A target longitudinal speed of sound among crystals of three elements

Among 13 crystals of three elements, we look for a longitudinal speed of sound of 4.54 km/s within 0.20 km/s, computing each candidate with BEEF-vdW in VASP.

The following table gives the mean nearest-neighbour distance of the candidates, as obtained in earlier calculations.

```
candidate	structure	mean nearest-neighbour distance (Å)
HfSiS4	I4_1/amd	2.2133
TiCr3N4	Pm-3m	2.0967
W2SiGe3	Amm2	2.6728
Ti3CrN4	Pm-3m	2.1153
RuGeO4	Cmmm	1.9440
Pt4Se3S	Pm-3m	2.6401
NaBeBi	P6_3/mmc	2.8066
Ca3SiO	Pm-3m	2.5635
ScAuO2	R-3m	2.0996
Zr2AlB6	R-3m	2.0111
Zn3GaN4	P-43m	1.9748
FeCo2Pb	Heusler	2.6634
TaV3C4	Pm-3m	2.1319
```

Among crystals of three elements, a larger mean nearest-neighbour distance has mostly gone together with a lower longitudinal speed of sound in earlier results, and the search makes use of this.

1. We start with Ca3SiO. The calculation gives 6.95 km/s.
2. The result lies above the target. We move to a larger mean nearest-neighbour distance and choose NaBeBi (2.8066 Å), which yields 3.25 km/s.
3. Drawing a straight line through the last two results, we expect the target at a mean nearest-neighbour distance of about 2.7218 Å. The nearest candidate left is W2SiGe3 (2.6728 Å), which yields 5.77 km/s.

The search ends here without a match. The results so far and the search rule place the wanted mean nearest-neighbour distance between 2.6728 Å and 2.8066 Å, but none of the untried candidates falls in that range. The closest value comes from W2SiGe3, at 5.77 km/s.